An ionisation energy to order: picking from films that contain gallium

To find which of 14 films that contain gallium reaches an ionisation energy of 5.901 eV, to within 0.070 eV, the candidates go through PBEsol calculations in GPAW one at a time. Before these calculations, the crystal structures were relaxed with PBE. From earlier calculations, the band gap of each candidate is already known:

| candidate | crystal structure | film | band gap (eV) |
|---|---|---|---|
| GaAl3N4(11-20) | P3m1 | 4.7 Å | 1.757 |
| Ga2InAsP2(100) | Imm2 | 6.1 Å | 0.466 |
| Al6Ga4Sb5As5(100) | – | 8 Å, Sb at the surface | 0.551 |
| CaGa2As2(11-20) | R-3m | 4.0 Å | 1.036 |
| Ga3AlN4(10-10) | – | 11 Å, Al at the surface | 1.650 |
| GaInSbP(11-20) | R3m | 4.3 Å | 1.583 |
| AlGa2SbP2(11-20) | P3m1 | 4.1 Å | 1.708 |
| InGaZnO4(11-20) | R3m | 6.7 Å | 1.464 |
| ScGaO3(100) | C2/m | 6.3 Å | 3.522 |
| Ga3Sb2As(11-20) | P3m1 | 4.3 Å | 1.157 |
| GaInBiAs(11-20) | R3m | 4.5 Å | 1.088 |
| AlGaSbP(11-20) | R3m | 4.1 Å | 1.637 |
| AlGaO3(0001) | R-3 | 4.5 Å | 2.686 |
| Ga2AsP(11-20) | – | 8 Å, As at the surface | 1.561 |

A pattern from earlier results for films that contain gallium helps here: those whose band gap is larger mostly have an ionisation energy that is higher.

First up is GaInSbP(11-20), which gives 5.154 eV. The value falls short, which calls for a larger band gap. Next comes AlGaO3(0001), with 2.686 eV, and it yields 5.888 eV. That is close enough to the target to end the search, after two runs, with this crystal.